This entry records a search over biaxial strain in the (100) plane for ZrTi3O8 (Cm). The target is a mean nearest-neighbour distance of 1.880 Å, within 0.001 Å, and each run is an r2SCAN+D3(BJ)-ATM calculation in the unnamed plane-wave code. The available runs cover 0, +0.8, +1.6 and +2.4 % and nothing in between.

I start at +0.8 % and get 1.876 Å. With the value too low, I used what is known from physics: stretching a crystal usually moves its atoms apart. That pointed me to +1.6 %, and the run gave 1.880 Å. This result meets the target within the tolerance, and two runs were enough.